Which of these 14 crystals that contain cadmium has a band gap of 0.791 eV, within 0.070 eV? We calculate the band gap one candidate at a time, using PBEsol in Quantum ESPRESSO.

Formation energy for each candidate, known from earlier calculations:

```
candidate,structure,formation energy (eV/atom)
MgCd4Se4S,Imm2,-0.7103
Cd3HgTe4,Cm,-0.3004
CdAgSb,half-Heusler,0.0086
ZnCd2Te3,Imm2,-0.3703
Be4CdS5,R3m,-0.9274
MgGa3InCdO8,R3m,-1.8893
GaInCdSe4,I-4,-0.5631
MgCdTe2,I-42d,-0.5925
Ca2MgCdPd,Imm2,-0.4281
Cd2AsI,P-6m2,-0.1696
CdSnSe2,P-4m2,-0.2920
Cd3HgTe2Se2,P3m1,-0.3696
Cd3Sb2,Pn-3m,0.1538
SrCd4Ir,Pmma,-0.1540
```

In earlier results for crystals that contain cadmium, formation energy and band gap mostly move in opposite directions. A higher formation energy points to a smaller band gap. The next candidate is picked on that basis.

Run 1 is CdSnSe2. The band gap comes out at 0.185 eV. Below target. Next candidate: MgCd4Se4S, whose formation energy is lower at -0.7103 eV/atom. Result: 0.804 eV. That matches the target of 0.791 eV. This is the crystal sought.